# Finding the right biaxial strain in the (010) plane for the density of Zn2CdTe2Se (Cm)

At what biaxial strain in the (010) plane does the density of Zn2CdTe2Se (Cm) reach 5.445 g/cm³, within 0.020 g/cm³? Calculations with r2SCAN in the unnamed code answer the question. The calculations could be run only at -2.4, -1.2, 0, +1.2 and +2.4 %.

The search begins at -2.4 %, which gives 5.766 g/cm³. The value stands too high at this point. Because stretching a crystal usually lowers its density, the right move is clear. The search goes to -1.2 %. There it finds 5.687 g/cm³.

Following a straight line through the last two points leads to about +2.5 %. The nearest setting on offer is +2.4 %, and it yields 5.439 g/cm³. That is within the tolerance, so the search ends here.